We sought the share of Sc replaced by Al at which YSc5N6 (P2/m) had a lattice parameter a of 5.5932 Å, within 0.0200 Å, and answered the question with PET-MAD-S 1.6 in UPET 0.3.1. No settings other than 0, 40, 60, 80 and 100 % could be used for the runs.

A first run was made at 80 %. It gave 5.3942 Å.

The value was too low. Since one run alone did not indicate the direction, a second one followed at 100 %, giving 5.1803 Å.

By a linear estimate through the last two points, the target lay at about 61 %. At 60 %, the nearest setting that could be used, the result was 5.5235 Å.

Since the last step had moved toward the target without reaching it, the search went on to 40 %. This gave 5.5342 Å.

The change had been in the right direction but too small. A run further on, at 0 %, gave 5.5864 Å.

This met the target: at 0 %, the value was 5.5864 Å, after five runs in all.